## The strain along [11-20] under uniaxial stress needed for a given transverse strain of Li2TaNbO6 (R3)

This section finds the strain along [11-20] under uniaxial stress at which the transverse strain of Li2TaNbO6 (R3) comes to 0.319 %, within 0.050 %, using calculations with PET-OMat-S+D3(BJ) in UPET 0.3.1. Calculations are available only at -2.4, -1.2, +1.2 and +2.4 %.

Starting at +1.2 %, the result is -0.253 %. The value found up to this point is too low. A crystal that is stretched in one direction usually shrinks across it, so the search moves to -2.4 %, where the result is 0.594 %. By a linear estimate from the last two runs, the target lies at about -1.2 %. The closest setting that can be used is -1.2 %, and it gives 0.284 %. This meets the target of 0.319 % within the tolerance, which ends the search.